Using VASP 6.6.1 with AM05, we look for the biaxial strain in the (0001) plane at which the density of Al2O3 (R-3c) comes to 3.857 g/cm³, to within 0.007 g/cm³. Runs are possible only at 0, +0.8, +1.6 and +2.4 %.

The search begins at 0 %, with a result of 3.951 g/cm³. Next is +0.8 %, chosen because stretching a crystal usually lowers its density and the value so far is too high. It gives 3.904 g/cm³. Following a straight line through the last two runs leads to about +1.60 %. At +1.6 %, nearest to that, the result is 3.858 g/cm³. This falls within the tolerance, so the search for 3.857 g/cm³ ends with three runs.